Screening crystals that contain selenium by density: a guide for beginners

Our question is which of 12 crystals that contain selenium has a density of 6.204 g/cm³, allowing a tolerance of 0.100 g/cm³. We calculate the density with LDA in SIESTA 5.4.2, one candidate after another. We already know the mean atomic mass for all candidates, and it is listed below.

```
candidate,mean atomic mass (u)
ZnSe2 (Pa-3),74
HgSe (wurtzite),140
Mg3TeSeS (P3m1),52
CuAgHgSnSe4 (Ama2),101
ZrZnSeO2 (P4/mmm),54
NbSn2Se6 (C2/m),89
Hg4TeSe2S (Cm),140
TiWSe3S (P3m1),83
Ge2BiSb3Se8 (C222),97
Sb2TeSe2 (R-3m),106
TiPbSeC (P3m1),87
WSe2 (P6_3/mmc),114
```

A helpful pattern comes from earlier results for crystals that contain selenium: when the mean atomic mass is higher, the density is mostly higher too. We use this to decide where to look.

The first candidate is Sb2TeSe2, and the calculation gives a density of 6.435 g/cm³. To bring the value down toward the target, we pick a crystal with a lower mean atomic mass, namely CuAgHgSnSe4 with 101 u. It yields 6.570 g/cm³. For CuAgHgSnSe4 the rule of thumb fails, since the value moved away from the target. We keep in mind that the mean atomic mass is not all that counts and continue. Since the result is too high, the next candidate should have a lower mean atomic mass. Ge2BiSb3Se8, at 97 u, gives 6.213 g/cm³. This crystal therefore meets the target of 6.204 g/cm³ within the tolerance, and the search stops after three runs.